For Ba2YNbO6 (Fm-3m), the aim is a volume per atom of 14.85 Å³, within 0.01 Å³, and the quantity to be varied is the strain along [111] under uniaxial stress. The calculations were carried out at the PBEsol level in VASP 6.6.1. Calculations are, however, available only at -0.5, 0, +0.5 and +1 %, so the answer must be drawn from these settings alone.

A first calculation at +1 % produces 14.91 Å³. Because stretching a crystal usually gives it more volume, a value that is too high indicates which side of the range to explore. The next run, at +0.5 %, yields 14.88 Å³. A linear estimate from the last two points places the target near 0.00 %, so the next run is at 0 %, the closest setting available. It gives 14.85 Å³. The target of 14.85 Å³ is reached at 0 %, with a value of 14.85 Å³, after three runs.